# PtSnS4 (single layer): adjusting biaxial strain in its plane to obtain a required band gap

For PtSnS4 (single layer), the question is which biaxial strain in its plane yields a band gap of 1.209 eV, within 0.006 eV. The answer is sought through PBE calculations performed with VASP 6.6.1. The admissible settings are limited to -1, 0, +1 and +2 %.

A first calculation is made at 0 %, with the result 1.257 eV.

The value exceeds the target, and one run alone does not indicate the direction of change. A second run at +1 % yields 1.298 eV.

From the last two runs, a linear estimate puts the target at approximately -1.2 %. The nearest setting that can be used is -1 %, which gives 1.212 eV.

With this result inside the tolerance, the search stops.